## Finding the pressure at which Al2Pt (Fm-3m) reaches the wanted volume per atom

The question is at which pressure the volume per atom of Al2Pt (Fm-3m) reaches 17.35 Å³, within 0.05 Å³. I answer it with PBEsol calculations in the unnamed plane-wave code. The available runs cover -2, -1, 0, 2.1, 4.5 and 9 GPa, with nothing in between.

Starting at 0 GPa, I get a value of 17.08 Å³.

So far the value comes out too low. I choose −2 GPa next because pressure lowers the volume per atom, and it gives 17.34 Å³.

That is within the tolerance, and the search stops here.